We determine the pressure at which the band gap of InAs (zinc blende) reaches 0.327 eV to within 0.020 eV, using r2SCAN+rVV10 calculations in VASP 6.6.1. Runs are available exclusively at 1, 2, 3 and 4 GPa, and no intermediate settings were examined.

Starting at 1 GPa, we obtain 0.206 eV. With the extreme setting yielding an insufficient value in the first run, the remaining candidates all lie on a single side. The subsequent calculation at 2 GPa returns 0.288 eV.

The direction of the last step was correct but its size too small. Continuing to 3 GPa gives 0.365 eV. The target of 0.327 eV lies between the results for the adjacent settings 2 GPa and 3 GPa, yet neither falls within the tolerance. The closer of the two is 3 GPa, at 0.365 eV, and linear interpolation places the target at approximately 2.5 GPa.